# The pressure at which TiTaCuRu (F-43m) reaches a given maximum zone-centre phonon frequency without LO shift

This part of the data set asks at which pressure the maximum zone-centre phonon frequency without LO shift of TiTaCuRu (F-43m) reaches 216.2 cm⁻¹, within 0.7 cm⁻¹. The answer comes from calculations with PBE in VASP. Calculations exist at 0, 2, 4 and 6 GPa. Settings in between were not run.

At 2 GPa, the first calculation gives 220.7 cm⁻¹. That is too high, but one result alone does not tell which way to move. So the next run is at 4 GPa, which gives 225.1 cm⁻¹. Following a straight line through the two most recent runs, the target would be met at roughly 0.0 GPa. At 0 GPa, the nearest setting, the result is 216.1 cm⁻¹. Since this falls within the tolerance, the search is complete.

The runs described above are summarised in the table below, in the order in which they were performed.

```
pressure (GPa),"max. phonon at Γ, no LO shift (cm⁻¹)"
2,220.7
4,225.1
0,216.1
```